Search for a target electron affinity among films that contain lead

Question: which of the 11 films that contain lead has an electron affinity of 1.99 eV, within 0.04 eV? I calculate the electron affinity with HSE06 in VASP, one candidate at a time. The structures were relaxed beforehand with PBE, not with the method used here.

The band gap of every candidate is known from earlier calculations. I list them here.

| candidate | crystal structure | film | band gap (eV) |
|---|---|---|---|
| YPb2BiP2S2(110) | – | 12 Å, Bi at the surface | 0.18 |
| SnPb2Se2S(11-20) | P3m1 | 8.6 Å | 1.54 |
| Na6PbO5(100) | I4mm | 11.7 Å | 0.83 |
| PbF2(111) | fluorite | 13.8 Å | 5.66 |
| Pb3TeSeS(11-20) | P3m1 | 4.4 Å | 2.18 |
| SnPbSeS(11-20) | R3m | 6.4 Å | 0.85 |
| MgSnPb4S6(110) | P2/m | 3.6 Å | 0.79 |
| TiSnPb2O6(100) | I4/m | 11.4 Å | 3.13 |
| SnPb2Te2Se(10-10) | P-3m1 | 7.8 Å | 1.11 |
| SnPb4Te4Se(100) | Imm2 | 9.1 Å | 1.16 |
| Pb6SeS5(100) | C2/m | 6.4 Å | 0.56 |

My choice follows earlier results for films that contain lead, in which a larger band gap mostly came with a smaller electron affinity. For Pb3TeSeS(11-20), the first candidate, the electron affinity is 3.09 eV. Too high, so next a crystal with a larger band gap: PbF2(111), at 5.66 eV. It gives 1.97 eV. This is the crystal I was looking for, and the search ends after two runs.